Finding a target band gap among crystals of four elements

I looked for a crystal with a band gap of 2.700 eV, within 0.100 eV, among 11 crystals of four elements, working through them one at a time with r2SCAN in the unnamed plane-wave code. The mean atomic mass, which did not need calculating, is given for each candidate in the table below.

```
candidate   structure  mean atomic mass (u)
Ba2NbFeO6       Fm-3m                  51.9
ZnAg2SiSe4        I-4                  78.1
TiWGeC            R3m                  79.1
MgZr2As3Cl     P4/mmm                  66.7
AuCSN             R3m                  63.8
ScTa2NbRe2         Cm                 145.4
Ca4LiB3N6       Im-3m                  20.3
Zn2CdHgSe4        R3m                  95.0
SrZn2AsP         P4mm                  64.9
KTi2BiO6        I-42m                  44.0
ZnCu2PbSe4      I-42m                  89.4
```

The choice was guided by earlier results for crystals of four elements, where those with a higher mean atomic mass mostly have a smaller band gap. For Zn2CdHgSe4, the first one I calculated, the result was 0.516 eV. That is too low, so next I took a crystal with a lower mean atomic mass: Ca4LiB3N6, whose mean atomic mass is 20.3 u. It gave 2.731 eV. That matches 2.700 eV, so this crystal is the one the search was after.